# Thickness of a film with (100) faces as a means of setting the density of states near the Fermi level of SrAg2As2 (P4/nmm)

Using CP2K 2026.2 at the revPBE+D3(BJ) level, we search for the thickness of a film with (100) faces at which SrAg2As2 (P4/nmm) attains a density of states near the Fermi level of 0.238 states/eV per atom, to within 0.010 states/eV per atom. Runs are available exclusively at 4.4, 6.6, 8.8 and 11 Å, and no intermediate settings were examined.

Starting at 4.4 Å, we obtain 0.464 states/eV per atom. The starting setting lay at the end of the available range and produced a value that was too high. Only settings on one side are thus admissible, and 6.6 Å, tested next, gives 0.418 states/eV per atom. Although the last step approached the target, it fell short, so a run further on, at 8.8 Å, is made. This yields 0.396 states/eV per atom. The last step went the right way but stopped short of the target, so 11 Å is tried next, returning 0.237 states/eV per atom. The result agrees with 0.238 states/eV per atom to within the tolerance, so the search ends here, after four runs in total.

The table below collects every run reported here, in the sequence in which it was performed.

```
thickness (Å)	DOS within 0.2 eV of the Fermi level (states/eV per atom)
4.4	0.464
6.6	0.418
8.8	0.396
11	0.237
```